For ZrTi6PtSi8 (Pm), the pressure giving a lattice parameter c of 12.9703 Å within 0.0200 Å is sought by calculation (r2SCAN, VASP 6.6.1). Available settings for the runs: 0, 2.5, 5 and 7.5 GPa. No other values can be run.

Initial setting 0 GPa. Result: 13.1171 Å.
Current value: too high. Since pressure usually shortens the lattice parameters, the next setting is 5 GPa. Result: 12.8853 Å.
Straight-line estimate: 3.2 GPa. Next run at the nearest available setting, 2.5 GPa. Result 12.9826 Å.
The target was 12.9703 Å, and this result is within tolerance. Done.